Searching crystals of four elements for a target band gap

We want to find, among 15 crystals of four elements, one with a band gap of 4.967 eV, give or take 0.200 eV. Candidates are calculated one after another with MS1 in VASP 6.6.1. Earlier calculations provide the mean nearest-neighbour distance for every candidate, shown here.

```
candidate    structure  mean nearest-neighbour distance (Å)
SiGe3N4O2           P1                               1.7285
In6SbAs3P2        P3m1                               2.6305
AlGa3Te2S4          Cm                               2.3518
MgGa2Te2Se2         C2                               2.5215
TaNbCN           P-6m2                               2.2206
Cd2SiGeP4          I-4                               2.3467
MgGa2TeSe3          P1                               2.4856
Ba2HfTiO6       P4/mmm                               2.1845
Si3GeN4O2           P1                               1.6788
Si3GeSn2N8          Cc                               1.7838
Sc3GaInN5          R3m                               2.2353
Zr2HfGeS8         C222                               2.4547
Be2SiSnSb4         I-4                               2.5168
BaSrZn2O4         Amm2                               2.1614
YSc3InN5           R3m                               2.2973
```

In earlier work on crystals of four elements, the band gap has generally been smaller where the mean nearest-neighbour distance is larger, so we pick candidates with that in mind. The search begins with MgGa2Te2Se2, giving 1.837 eV. Since the value is too low, a crystal with a smaller mean nearest-neighbour distance comes next. That is Si3GeSn2N8, at 1.7838 Å, and it yields 2.254 eV. This is below the target, so we move to a crystal with a smaller mean nearest-neighbour distance, namely Si3GeN4O2 (1.6788 Å), which gives 4.855 eV. The result meets the target of 4.967 eV, so this is the crystal we wanted.